The aim was to find, among 10 crystals that contain bromine, a crystal whose shear modulus is 14.5 GPa to within 0.4 GPa. Each candidate was calculated separately using r2SCAN in GPAW. Earlier calculations provide the volume per atom for every candidate, as shown in the following table.

```
candidate,volume per atom (Å³)
Cs2BrCl (Heusler),38.1
CsBr (CsCl type),40.5
Cs2IBr (Heusler),45.1
CsBr (rock salt),49.0
CuBr (rock salt),19.3
KPbBr3 (cubic perovskite),41.4
Cs2InAgBr6 (Fm-3m),33.9
Sr3AsBr3 (Pm-3m),35.0
LiBr (zinc blende),25.3
CsBr (P6_3/mmc),60.9
```

The choice of the next candidate is guided by earlier results for crystals that contain bromine, in which a larger volume per atom mostly coincided with a lower shear modulus. For the first candidate, CsBr (rock salt), the shear modulus comes out as 5.3 GPa. The value is too low. Moving to a smaller volume per atom, the next candidate was LiBr, with 25.3 Å³, and it gave 7.0 GPa. Too low, so CuBr was next, as its volume per atom of 19.3 Å³ is smaller. The result was 14.3 GPa. The result agrees with 14.5 GPa, which identifies this crystal as the one sought.